The goal is a volume per atom of 14.953 Å³ for HfAlPd2 (Heusler), give or take 0.060 Å³. The question is what pressure gets there. We use PBEsol calculations in CP2K 2026.2 to find out. Runs were possible at a fixed set of settings only. These were 0, 4, 8 and 16 GPa.

A first calculation at 0 GPa gives 16.127 Å³. The current value is too high. Here the physics helps, since pressure lowers the volume per atom. The next setting is therefore 8 GPa. It gives 15.459 Å³. A linear estimate from the last two results points to about 14.1 GPa. We run the closest setting, 16 GPa, and get 14.917 Å³. The target is reached, and the search ends after three runs.